For Ba2PdO3 (Immm), the share of Ba replaced by Ca is varied until the volume per atom comes within 0.2 Å³ of 15.3 Å³. All runs use vdW-DF-cx in SIESTA. The settings that can be computed are 0, 25, 50, 75 and 100 %.

The first calculation is done at 25 %. It gives 16.3 Å³. Too high. A single run cannot show the direction, so 50 % is tried next. It gives 15.4 Å³. The result meets the target within the tolerance. No further runs are needed.